**Searching crystals that contain phosphorus for a given mean nearest-neighbour distance**

Among 10 crystals that contain phosphorus, I look for one with a mean nearest-neighbour distance of 2.421 Å, allowing 0.010 Å either way. Each candidate is calculated separately with PBEsol in GPAW 26.7.0. As a guide, here is the known mean atomic mass of each candidate.

| candidate | structure | mean atomic mass (u) |
|---|---|---|
| Al2InAsP2 | Imm2 | 50.94 |
| Na6AsPS8 | P-4 | 31.27 |
| BiP | R3m | 119.98 |
| Na6AsPSe4S4 | P1 | 43.00 |
| Na2SbPN4 | I-4 | 31.84 |
| Hf2PC | R-3m | 99.99 |
| NbP | Pnma | 61.94 |
| Sc2AsP | P4/mmm | 48.95 |
| Ba2Cu2SbP | P-6m2 | 92.41 |
| Al8SbAs6P | Pmm2 | 51.13 |

Among crystals that contain phosphorus, a higher mean atomic mass mostly goes with a larger mean nearest-neighbour distance, as earlier results show. This tells me which candidate to try.

First I calculate Ba2Cu2SbP, which gives 2.784 Å. Too high, so the next candidate should have a lower mean atomic mass. I pick Al2InAsP2, with 50.94 u, which gives 2.424 Å. The search ends with Al2InAsP2, whose value of 2.424 Å meets the target of 2.421 Å.